Objective: identify which of 14 crystals of three elements has a minimum direct gap of 3.690 eV, within 0.100 eV. The minimum direct gap is calculated with revPBE+D3 in SIESTA, one candidate at a time. For each candidate, formation energy is already available from earlier calculations:

| candidate | formation energy (eV/atom) |
|---|---|
| Cd3SeS2 (Imm2) | -0.6973 |
| CdHgS2 (R3m) | -0.5052 |
| Al5SbP4 (I-4) | -0.5423 |
| Zn2CdTe3 (C222_1) | -0.3050 |
| Al4GeO8 (C2/m) | -2.7023 |
| Ga4GeO8 (C2/m) | -1.8105 |
| In4GeO8 (C2/m) | -1.5110 |
| AlInO3 (Cm) | -2.1033 |
| BiSb3S6 (R3m) | -0.3715 |
| Sr2CaO3 (P-3m1) | -2.9471 |
| Li2AuCl3 (Cmcm) | -1.3786 |
| Al5BiP4 (I-4) | -0.4765 |
| Ga4AsP3 (P-43m) | -0.4412 |
| Ga4SbP3 (P-43m) | -0.3410 |

For crystals of three elements, earlier results show that those with a higher formation energy mostly have a smaller minimum direct gap. The next candidate is chosen on this basis.

Candidate 1: CdHgS2. Result: 0.513 eV. The result is below the target, so the next candidate has a lower formation energy: Sr2CaO3, at -2.9471 eV/atom. It gives 3.606 eV. The target of 3.690 eV is met by this crystal, and the search stops here.